Which of 13 crystals of space group R-3m has a formation energy of -1.6546 eV/atom, to within 0.0700 eV/atom? We calculate the formation energy for one candidate at a time, using PET-MAD-S 1.6 in UPET. Before any calculation, the mean atomic mass of all candidates is known. It is listed below.

| candidate | mean atomic mass (u) |
|---|---|
| Ag4AsCl | 90.31 |
| Cs2SnBr3Cl3 | 81.18 |
| GaInN2 | 53.14 |
| Al7Pb | 49.51 |
| Cu2AgSn | 88.42 |
| PtIr | 193.65 |
| Zr5SiN8 | 42.59 |
| BaGeF6 | 40.49 |
| HfTaV4 | 93.87 |
| Ag4PbSb2 | 126.03 |
| AlMoN2 | 37.74 |
| NaClF2 | 24.11 |
| MgAl2As2 | 45.62 |

Among crystals of space group R-3m, earlier results show that a higher mean atomic mass mostly goes with a higher formation energy. This trend helps us decide which candidate to try next.

Beginning with MgAl2As2, we find -0.4592 eV/atom. We are above the target and therefore move to a lower mean atomic mass. For NaClF2, at 24.11 u, we find -1.5920 eV/atom. We have therefore found the crystal we were looking for, after two runs in total.